# Selection of crystals with the rock-salt structure that contain oxygen by longitudinal speed of sound

Calculations with PBEsol in VASP 6.6.1 are used to search 13 crystals with the rock-salt structure that contain oxygen for a longitudinal speed of sound of 6.42 km/s, within 0.10 km/s. One candidate is calculated at a time.

For each candidate, the mean nearest-neighbour distance is already known from previous calculations and is listed below.

```
candidate  mean nearest-neighbour distance (Å)
LaO                                      2.546
NiO                                      2.056
YO                                       2.379
CaO                                      2.388
CuO                                      2.089
EuO                                      2.481
PbO                                      2.576
ZnO                                      2.137
CdO                                      2.354
SrO                                      2.567
FeO                                      2.124
MgO                                      2.105
SnO                                      2.518
```

Previous results for crystals with the rock-salt structure that contain oxygen suggest that a larger mean nearest-neighbour distance is mostly accompanied by a lower longitudinal speed of sound. The next candidate is chosen on this basis.

The first candidate is SrO, whose longitudinal speed of sound comes out as 5.85 km/s. To raise the result, the next crystal has a smaller mean nearest-neighbour distance: EuO, at 2.481 Å. Its calculation gives 4.81 km/s. The calculation for EuO runs against the rule of thumb, moving the result away from the target. Other influences besides the mean nearest-neighbour distance must be present. The search continues. To raise the result, the next crystal has a smaller mean nearest-neighbour distance: CdO, at 2.354 Å. Its calculation gives 5.09 km/s. With the result too low, a candidate with a smaller mean nearest-neighbour distance is selected, namely ZnO at 2.137 Å. It yields 6.35 km/s. The crystal sought has thus been found after four runs.